**Solution sheet: biaxial strain in the (100) plane and the density of states near the Fermi level of TiCo2Ni (P4/mmm)**

Goal: the biaxial strain in the (100) plane where TiCo2Ni (P4/mmm)'s density of states near the Fermi level comes to 0.953 states/eV per atom, within 0.006 states/eV per atom. Calculations are done with PBEsol in FLEUR. We can run the calculation at -1.6, -0.8, 0, +0.8 and +1.6 % only.

The calculation at +1.6 % comes first. It gives 0.892 states/eV per atom. The first value was too low, and it came from an end setting. Only one direction is open. The next run uses 0 % and gives 0.955 states/eV per atom. The search ends here. At 0 %, the value is 0.955 states/eV per atom, within the tolerance. To hit 0.953 states/eV per atom exactly, interpolation suggests a setting of about +0.051 %.